We want to find the biaxial strain in the (0001) plane at which AlInAs2 (R3m) has a density of 4.657 g/cm³, allowing a tolerance of 0.020 g/cm³. The calculations use r2SCAN in VASP. The available settings for this search are -2.4, -1.2, 0, +1.2 and +2.4 %, so the answer has to be taken from these alone.

A first calculation at 0 % gives a value of 4.739 g/cm³. Because stretching a crystal usually lowers its density, a result that is too high tells us which side of the range to try next. We therefore choose +1.2 % and obtain 4.657 g/cm³. This is within the tolerance, and the search ends with two runs in total.